Which of 10 crystals that contain sulfur has a longitudinal speed of sound of 3.01 km/s, within 0.20 km/s? To find out, the longitudinal speed of sound is calculated with PET-MAD-S 1.6 in UPET for one candidate at a time. The table below lists the volume per atom of each candidate, as known from earlier calculations.

```
candidate,volume per atom (Å³)
Mg2AlAgS4 (Aem2),22.0
Mg3Se2S (P-3m1),19.6
TiNb2MoS8 (Pm),19.1
In2CuPS2 (I-4m2),22.6
BeS (zinc blende),14.4
Cd2HgSeS2 (Imm2),26.7
HgS (wurtzite),26.2
Zn2AlAgSe2S2 (Fmm2),22.0
MgS (rock salt),17.6
Hg2SeS (P3m1),28.0
```

To guide the choice, we rely on earlier results for crystals that contain sulfur: in these, a larger volume per atom is mostly found together with a lower longitudinal speed of sound. Our first calculation is for In2CuPS2, and the result is 4.68 km/s. We are above the target, so a crystal with a larger volume per atom comes next. For HgS, with 26.2 Å³, the value is 3.10 km/s. Since the result falls within the tolerance, the search ends with this crystal.